For AlP (wurtzite), the electronic permittivity should come to 9.44, within 0.06, and the task is to find the share of P replaced by As that does this. Calculations are made with PBE in VASP. The setup allows runs at 0, 16.7, 66.7, 83.3 and 100 %, with no settings in between or beyond these.

The run at 16.7 % comes out at 8.41. That is lower than wanted. A second run at 83.3 %, to find the direction, gives 9.26. The straight line through the two latest points crosses the target at roughly 97 %. At 100 %, the nearest setting, the value is 9.48. With this result inside the tolerance, the search is complete after three runs.